Search for the biaxial strain in the (0001) plane that gives ZrHfSe4 (R-3m) the wanted density

For ZrHfSe4 (R-3m), the biaxial strain in the (0001) plane was sought at which the calculated density equals 7.760 g/cm³ within 0.009 g/cm³. All runs used PBEsol in the unnamed plane-wave code. Only the settings -1, -0.5, 0, +0.5 and +1 % were accessible in the calculations.

At −0.5 %, the initial value is 7.739 g/cm³. So far the result is too low, and stretching a crystal usually lowers its density. The search therefore moves to −1 %, where the value is 7.783 g/cm³. Although 7.760 g/cm³ falls between the results for the neighbouring settings −1 % and −0.5 %, neither comes within the tolerance. Of the two, −0.5 % is closer, giving 7.739 g/cm³. Interpolating linearly between them places the target at about −0.74 %.